The aim is to find the share of Si replaced by Ga that brings the lattice parameter a of Co3PdSi4 (R3) to 6.4244 Å within 0.0020 Å, using SevenNet-l3i5 calculations performed in SevenNet. The available runs are restricted to the settings 0, 6.25, 12.5 and 25 %.

The first run, at 6.25 %, gives 6.4096 Å. This is below the target, and a single run does not show in which direction to move. A second run is therefore made at 25 %. It gives 6.4313 Å. The target lies between the results at 6.25 % and 25 %, so the next run is at 12.5 %, between the two. It gives 6.4192 Å. No available setting reproduces the target of 6.4244 Å within the tolerance. It lies between the results for the neighbouring settings 12.5 % and 25 %, of which 12.5 % is closer, with 6.4192 Å. Linear interpolation between the two gives about 17.9 %.